Searching films that contain antimony for a given ionisation energy

The question is which of 9 films that contain antimony reaches an ionisation energy of 5.186 eV, give or take 0.020 eV. Each candidate gets its own PBE calculation in VASP. From earlier calculations we already know the band gap for every candidate. The table lists them.

```
candidate           crystal structure                    film  band gap (eV)
InSb(11-20)                  wurtzite                   7.0 Å           0.75
GaIn3Sb4(010)                      Cm                   9.3 Å           0.66
Al5GaSb6(010)                      Cm                  13.2 Å           0.72
Ga5Sb2As3(100)                     C2                  14.1 Å           0.71
Ga4SbAsP2(100)                      –  8 Å, Sb at the surface           1.39
Ga3SbAsP(11-20)                  P3m1                   4.1 Å           1.43
Al4SbAs3(11-20)                   R3m                   8.3 Å           0.97
AlGaIn2Sb4(010)                    Cm                   4.5 Å           1.09
Al4GaSb2As3(11-20)                R3m                   8.4 Å           0.90
```

So to pick the next candidate, we lean on what earlier results show for films that contain antimony: those with a larger band gap mostly have a higher ionisation energy.

1. First up is Al4SbAs3(11-20): 5.140 eV.
2. Since the result is below the target, we pick AlGaIn2Sb4(010) with its larger band gap of 1.09 eV. That gives 4.886 eV.
3. So AlGaIn2Sb4(010) took us further from the target, even though band gap said otherwise. Band gap is only a rough guide, and the search continues. Since the result is below the target, we pick Ga4SbAsP2(100) with its larger band gap of 1.39 eV. That gives 5.147 eV.
4. Fitting a straight line through the last two results, we'd want a band gap of roughly 1.43 eV. Ga3SbAsP(11-20) comes closest among the rest at 1.43 eV. It gives 5.188 eV.

So this is the crystal we were looking for.